For GeSb2Te2S2 (Cm), we search for the pressure that gives a lattice parameter b of 5.828 Å, within 0.004 Å, using r2SCAN as implemented in VASP. We compute this quantity only at 0, 0.5, 1 and 1.5 GPa.

We start at 0 GPa and obtain 5.855 Å. Because pressure usually shortens the lattice parameters and the present value is too high, we choose 0.5 GPa as the next setting. It gives 5.831 Å. With this value inside the tolerance around the target of 5.828 Å, the search concludes.